At which biaxial strain in the (0001) plane does the volume per atom of Si5Ge3Sn2 (R3m) come to 23.930 Å³, within 0.040 Å³? This is determined from PBE calculations carried out in VASP. The available runs are restricted to -0.75, 0, +0.75 and +1.5 %, and no intermediate settings can be computed.

At +1.5 %, the first calculation yields 24.796 Å³.

The current value is too high. It is known that stretching a crystal usually gives it more volume. The search therefore moves to +0.75 %, which yields 24.503 Å³.

A linear estimate from the last two runs gives about −0.72 %. Since −0.75 % is the nearest available setting, it is used next, yielding 23.937 Å³.

The target, 23.930 Å³, is thus reached within the tolerance after three runs.